Selecting from crystals that contain aluminium by density

Among 12 crystals that contain aluminium, one with a density of 3.660 g/cm³ within 0.070 g/cm³ is sought. PET-MAD-S 1.6+D3(BJ) calculations in UPET, one candidate at a time.

Each candidate with its mean atomic mass, known beforehand:

| candidate | structure | mean atomic mass (u) |
|---|---|---|
| ScAlGaN3 | Imm2 | 31 |
| Al2In3Sb5 | I-4m2 | 101 |
| LiAlF4 | R-3m | 18 |
| ScAl2Ga3N6 | P3m1 | 33 |
| Al5Sb4As | I-4 | 70 |
| ScAlO3 | R3 | 24 |
| Al6Sb3AsP2 | Cm | 55 |
| BaAlGeH | P3m1 | 59 |
| AlIn2Sb2As | P3m1 | 96 |
| Y2Sc3Al2N7 | Imm2 | 33 |
| AlGaAu2S4 | I-4 | 77 |
| Al10GaBN12 | P1 | 22 |

Among crystals that contain aluminium, those with a higher mean atomic mass have mostly had a higher density in earlier results, which guides the search. The first candidate, ScAl2Ga3N6, gives 4.747 g/cm³. The result is too high, which points to a lower mean atomic mass. The next candidate is therefore LiAlF4, with a mean atomic mass of 18 u, and it gives 3.251 g/cm³. A straight line through the last two results puts the target at a mean atomic mass of about 22 u. Nearest among those left is Al10GaBN12 (22 u), giving 3.596 g/cm³. Close enough to 3.660 g/cm³, so this is the crystal sought.